**Which strain along [11-20] under uniaxial stress gives MgTe (wurtzite) the band gap we want**

Take MgTe (wurtzite). Which strain along [11-20] under uniaxial stress gives it a band gap of 3.05 eV, to within 0.01 eV? We'll find out by running r2SCAN in the unnamed plane-wave code. The choices are -3, -2, -1 and 0 %. Those are the only settings we can run.

We start at 0 %. That gives 3.16 eV. Too high at the extreme setting. So we can drop that end and look only the other way. −2 % is next. The result is 3.10 eV. Draw a straight line through the last two runs. It hits the target at about −3.7 %. The nearest setting we can use is −3 %. There we get 3.05 eV. That is inside the tolerance. We end the search after three runs.